### Screening crystals that contain oxygen for a target minimum direct gap

Using PBE+D3 in CP2K 2026.2, we calculate the minimum direct gap of 14 crystals that contain oxygen one at a time until we find one at 1.849 eV, within 0.200 eV. The crystal structures were relaxed beforehand with PBE, a different method from the one used for these values. The candidates and their known mean atomic mass are listed in the table.

```
candidate,mean atomic mass (u)
RbAg3O2 (P-3m1),73.5
In2Ge2O7 (C2/m),44.3
AlPO4 (P2_1),20.3
BaMgC2O6 (R-3m),28.2
Si3SnO8 (C2),27.6
NaLi3C2O6 (C2/m),13.7
InHO2 (Pmn2_1),37.0
Li16Sb2N8O (R-3),17.9
ZnGeO3 (R3c),37.2
KClO4 (Pnma),23.1
Li2O (antifluorite),10.0
SiGeN2O (Cm),28.9
LaLuO3 (C2/m),72.4
Mg3Zn2O5 (Immm),28.4
```

Within crystals that contain oxygen, earlier results link a higher mean atomic mass to a smaller minimum direct gap in most cases. This relation shapes the choice of candidates.

1. The first candidate is SiGeN2O, and its minimum direct gap comes out as 3.390 eV.
2. Too high. We therefore moved to a higher mean atomic mass and took In2Ge2O7, with 44.3 u. It yields 1.673 eV.

This crystal is the one we were looking for, so the search stops here.